Selecting from crystals that contain oxygen by minimum direct gap

Which of 11 crystals that contain oxygen has a minimum direct gap of 7.4 eV, within 0.3 eV? The minimum direct gap is calculated with r2SCAN+D3(BJ) in GPAW 26.7.0, one candidate at a time. Structures were relaxed beforehand with PBEsol.

The candidates and their known mean atomic masses:

```
candidate          mean atomic mass (u)
Ba2LiBrO6 (Fm-3m)                    46
SiO2 (rutile)                        20
Na2Li2TeO (R-3m)                     34
ZnCdO2 (P-4m2)                       52
SnSiO4 (P6_3)                        35
Na2Li2SO (R-3m)                      18
Li2SO4 (Cmcm)                        16
Na2GeO3 (Cmc2_1)                     28
Na2Li2SeO (R-3m)                     26
LiAlO2 (R-3m)                        16
CaZnO2 (P-4m2)                       34
```

Earlier results for crystals that contain oxygen show that those with a higher mean atomic mass mostly have a smaller minimum direct gap. This guides the choice here.

First: Na2GeO3, with a minimum direct gap of 4.0 eV. To bring the value up, Li2SO4 follows, whose mean atomic mass of 16 u is lower. Result: 7.4 eV. The match to 7.4 eV identifies this crystal as the one sought. Two runs were made in all.